The goal is a volume per atom of 14.869 Å³ for Ta2Ru9W (P4/mmm), give or take 0.005 Å³. The question is what biaxial strain in the (001) plane gets there. We use SevenNet-0 calculations in SevenNet to find out. Runs were possible at a fixed set of settings only. These were -1, -0.5, 0, +0.5 and +1 %.

The search begins at -1 %, with a result of 14.817 Å³. It is known that stretching a crystal usually gives it more volume. With the value too low, the search turns to -0.5 %. The result there is 14.844 Å³. Fitting a straight line to the last two runs gives about -0.04 %. So the next run is at 0 %. It gives 14.869 Å³. The target is reached, and the search ends after three runs.